# Finding a target effective electron mass among crystals of space group Fm-3m that contain oxygen

This search looked among 8 crystals of space group Fm-3m that contain oxygen for one with an effective electron mass of 0.49 mₑ, within 0.01 mₑ. Candidates were calculated one after another using TPSS in VASP. The band gap of each candidate was known from earlier calculations and is listed below.

```
candidate	band gap (eV)
HfTiSn2O6	1.79
MgPb2TeO6	2.63
MgSn2TeO6	2.11
ScTaGe2O6	1.63
BaSrZr2O6	3.36
HfTiGe2O6	1.77
HfTiPb2O6	2.46
Sr2MgTeO6	2.55
```

In earlier results for crystals of space group Fm-3m that contain oxygen, those with a larger band gap mostly also had a larger effective electron mass, and this trend guided the search. The search started from HfTiSn2O6, which gave 0.24 mₑ. The value fell short of the target, so the search moved to a larger band gap, taking Sr2MgTeO6 (2.55 eV). It gave 0.36 mₑ. This was too low, so a crystal with a larger band gap came next: MgPb2TeO6, with a band gap of 2.63 eV. It gave 0.47 mₑ. To raise the value, a larger band gap was needed. BaSrZr2O6, with a band gap of 3.36 eV, came next and gave 0.50 mₑ. This was the crystal that had been looked for, and the search ended after four runs.